Finding the share of Sn replaced by Ge that sets the mean nearest-neighbour distance of ZnCdSn2O6 (R3)

For ZnCdSn2O6 (R3), the share of Sn replaced by Ge is changed until the mean nearest-neighbour distance is 1.9975 Å, within 0.0070 Å. All runs are done with MACE-MPA-0 in MACE 0.3.16. Only the values 0, 25, 50, 75 and 100 % can be sampled in the calculations.

The starting point is 100 %. It gives 1.9492 Å.

Run one used the outermost setting, and the value came out too low. The remaining settings are all on one side. The search moved to 75 %. This run gave 1.9748 Å.

A straight line through the last two runs reaches the target at about 53 %. The nearest available setting is 50 %, which gives 1.9966 Å.

With 1.9966 Å at 50 %, the target of 1.9975 Å is met. In total, three runs were made.